Take Al2AsP (R3m). Which biaxial strain in the (11-20) plane gives it a band gap of 1.103 eV, to within 0.030 eV? We'll find out by running PBEsol in Quantum ESPRESSO 7.5. The choices are -3.6, -2.4, -1.2 and 0 %. Those are the only settings we can run.

The first run is at 0 %, and it gives 1.246 eV. Too high at the extreme setting. So we can drop that end and look only the other way. −1.2 % is next. The result is 1.110 eV. This one is within the tolerance. So we are finished. It took two runs.